The biaxial strain in the (11-20) plane is sought at which CdS (wurtzite) has a band gap of 2.611 eV (tolerance 0.009 eV). Runs are done with TASK in GPAW 26.7.0. The crystal structures were relaxed with r2SCAN beforehand. The available settings are limited to 0, +0.5, +1 and +1.5 %, and no runs are possible in between.

A first run at 0 % gives a value of 2.668 eV. With +0.5 %, the next run gives 2.627 eV. This follows from the first run, which used the outermost setting and returned a value that was too high, so only one side of the range was left to search. The change was in the right direction but too small, so +1.5 % is run next and gives 2.538 eV. Runs at +0.5 % and +1.5 % lie on either side of the target. At +1 %, in between, the value is 2.584 eV. The target of 2.611 eV lies between the results for +0.5 % and +1 %, which are neighbouring settings, but neither result falls within tolerance. The closest is +0.5 %, at 2.627 eV. Linear interpolation between the two reaches the target at about +0.69 %. The search ends without a matching setting.

All runs from this section are given below in order of execution.

\begin{tabular}{lr}
\hline
strain (\%) & band gap (eV) \\
\hline
0 & 2.668 \\
0.5 & 2.627 \\
1.5 & 2.538 \\
1 & 2.584 \\
\hline
\end{tabular}